Question: at which uniaxial strain along z does the pressure of Ag (fcc) reach -2.8 GPa, within 0.2 GPa? Calculations with PBEsol in the unnamed plane-wave code answer it. Runs are possible only at -3, -2.5, -2, -1.5, -1, -0.5, +0.5, +1, +1.5, +2, +2.5 and +3 %.

We start at +3 % and get -3.2 GPa. With the value too low, the search turns to +2 %, because stretching a crystal lowers the pressure in it. The run gives -2.2 GPa.

A straight line through the last two results puts the target at roughly +2.60 %. At +2.5 %, the nearest setting available, the value is -2.7 GPa. With this result inside the tolerance, the search ends. It takes three runs in all.